Calculations with rev-vdW-DF2, carried out in VASP, were used to determine the share of Ga replaced by In at which the effective hole mass of GaS (P6_3/mmc) equals 0.33 mₑ within 0.01 mₑ. Calculations are available only at the following settings: 0, 25, 62.5, 87.5 and 100 %.

The search begins at 100 %, where the result is 0.20 mₑ. A value that is too low at the outermost setting leaves only one direction open. This was the outcome of the first run, and the search continued with 62.5 %, which gave 0.27 mₑ. From the last two points, a linear estimate puts the target at roughly 30 %. The nearest setting is 25 %, where the result is 0.33 mₑ. This is within the tolerance, and the search ends here.